For GaSb (zinc blende), the task is to find the pressure at which the elastic constant C12 equals 56.68 GPa to within 2.00 GPa. The runs below are PBEsol calculations done in Quantum ESPRESSO 7.5. The set of allowed settings is limited to 0, 2, 4, 6 and 8 GPa.

The search begins with a run at 2 GPa, which gives 46.62 GPa.

We are below the target, but one run cannot tell us the direction. A second run at 4 GPa gives 55.42 GPa. This is within the tolerance, so the search ends after two runs.